Among 12 crystals of space group C222_1, we seek one with a volume per atom of 14.936 Å³ within 0.700 Å³. The volume per atom is calculated for one candidate at a time with PBEsol in GPAW. The mean atomic mass of each candidate, already known, is listed below.

| candidate | mean atomic mass (u) |
|---|---|
| Na2ZnSiO4 | 25.4 |
| BaCaSi4 | 48.3 |
| Na2ZnPbO4 | 47.8 |
| Zn5TeSeS3 | 63.0 |
| SiO2 | 20.0 |
| GeO2 | 34.9 |
| SnSiO4 | 35.1 |
| K4ZnAs2 | 53.1 |
| SiCO4 | 17.3 |
| Ga2InSb3 | 103.3 |
| SnO2 | 50.2 |
| Zn3Te2Se | 88.4 |

For crystals of space group C222_1, prior data suggest that the mean atomic mass and the volume per atom rise together: a higher mean atomic mass mostly coincides with a larger volume per atom. This relation is used to guide the search. For the first candidate, Ga2InSb3, the calculation yields 30.370 Å³. With the result too high, Na2ZnPbO4 is selected for its lower mean atomic mass (47.8 u). Its calculated value is 15.595 Å³. Accordingly, this is the crystal in question, and the search ends here.